Target: a basal-plane Drude plasma energy of 5.43 eV, within 0.08 eV. Candidates: 13 crystals that contain barium. I calculate them one by one with r2SCAN, in the unnamed code.

I start from the volumes per atom calculated earlier for each candidate.

| candidate | structure | volume per atom (Å³) |
|---|---|---|
| BaSi2 | CdI2 type | 25.56 |
| BaAuSi2Ge | I4mm | 21.51 |
| BaAl2AuGe | I4mm | 22.46 |
| BaAl3Cu | I4mm | 21.99 |
| BaZn2Ni | R3m | 22.49 |
| BaMgIn3 | I-4m2 | 29.52 |
| BaMgSi3 | I-4m2 | 22.48 |
| BaCuGe3 | I4mm | 21.19 |
| BaRh2P2 | I4/mmm | 19.82 |
| BaNi2As2 | I4/mmm | 20.08 |
| BaIn2AuGe | I4mm | 25.97 |
| BaNiCu2 | R3m | 20.51 |
| BaZnSi | P6_3/mmc | 26.90 |

For crystals that contain barium, I know from earlier results that the basal-plane Drude plasma energy is mostly lower when the volume per atom is larger. I pick candidates accordingly. The first calculation, for BaCuGe3, gives 5.80 eV. Too high. Moving to a larger volume per atom, the next choice is BaMgSi3 (22.48 Å³), which yields 4.41 eV. A linear estimate gives a volume per atom of about 21.53 Å³. Among the remaining candidates, BaAuSi2Ge is closest with 21.51 Å³. It gives 5.87 eV. The last two results, joined by a straight line, point to a volume per atom of about 21.80 Å³. I pick BaAl3Cu, at 21.99 Å³, and get 5.39 eV. This crystal meets the target. Done after four runs.